YGa2 (P6/mmm): setting the density by changing the strain along [0001] under uniaxial stress

For YGa2 (P6/mmm), the strain along [0001] under uniaxial stress is changed until the density is 5.92 g/cm³, within 0.01 g/cm³. All runs are done with MACE-MPA-0 in MACE. Only the values -3, -1.5, 0, +1.5 and +3 % can be sampled in the calculations.

The search begins at +3 %, which gives 5.87 g/cm³. The last value was too low. It is known that stretching a crystal usually lowers its density. This points to +1.5 % as the next setting. The run gave 5.92 g/cm³. This result lies close enough to the target of 5.92 g/cm³. The search stops after two runs.